# Screening crystals of space group R3m for a target Debye temperature

Among 11 crystals of space group R3m, one with a Debye temperature of 453.82 K ± 10.00 K is sought. Each candidate is calculated in turn, using PET-MAD-S 1.6 in UPET 0.3.1. Previously calculated mean nearest-neighbour distances of the candidates are as follows.

```
candidate	mean nearest-neighbour distance (Å)
ZnCdTe2	2.6952
Al2GaIn2Sb5	2.7068
VWCS	2.2140
Y2PdPtBi2	2.8841
Al4Cd2Se7S	2.5392
GeSn6Pb9	2.8704
TiVC	2.0432
Ti2Si3C5	1.9126
NaYTeSe	2.9843
InBP2	2.1268
Hg5Te3Se2	2.7482
```

Among crystals of space group R3m, a larger mean nearest-neighbour distance mostly goes with a lower Debye temperature, according to earlier results. The search uses this. Starting with Hg5Te3Se2, the calculation gives 120.20 K. That is too low. Next comes a crystal with a smaller mean nearest-neighbour distance: InBP2, at 2.1268 Å. It gives 427.98 K. A straight line through the last two results puts the target at a mean nearest-neighbour distance of about 2.0746 Å. Nearest among those left: TiVC (2.0432 Å), giving 457.38 K. This crystal satisfies the search for 453.82 K. Total: three runs.